Selection from sheets that contain iodine by energy above the bulk

Calculations with r2SCAN+D3(BJ) in VASP are performed on one candidate at a time to find which of 14 sheets that contain iodine has an energy above the bulk of 0.208 J/m², within 0.008 J/m². The mean nearest-neighbour distance of each candidate, known from earlier calculations, is listed in the following table.

```
candidate            form  mean nearest-neighbour distance (Å)
BiIO         single layer                                2.687
LaI3             2 layers                                3.174
Ag2IBr           3 layers                                2.773
HgI2             3 layers                                2.827
Cd2I3Cl          3 layers                                2.871
CdI2         single layer                                3.004
MgI2             4 layers                                2.916
LaIO         single layer                                2.756
BiSbS2I2     single layer                                2.736
YSbI6            2 layers                                3.027
SbI3             2 layers                                3.012
ZrIN             2 layers                                2.419
Tl2Pt4Bi3I3      2 layers                                2.754
SnPbI6       single layer                                2.933
```

The choice of candidates was guided by earlier results for sheets that contain iodine, according to which those with a larger mean nearest-neighbour distance mostly show a lower energy above the bulk. For BiSbS2I2, the first crystal calculated, the energy above the bulk comes out as 0.381 J/m². This result is too high, so a crystal with a larger mean nearest-neighbour distance is taken next: LaI3, with a mean nearest-neighbour distance of 3.174 Å. It gives 0.154 J/m². A straight-line estimate through the latest two results gives a mean nearest-neighbour distance of about 3.070 Å. Of the candidates not yet calculated, YSbI6 lies nearest, at 3.027 Å, and yields 0.178 J/m². From a straight line through the last two points, the target is expected near a mean nearest-neighbour distance of 2.843 Å. Among those remaining, HgI2 (2.827 Å) is nearest, and its calculation gives 0.207 J/m². This crystal is therefore the one that was sought, and the search was concluded after four runs.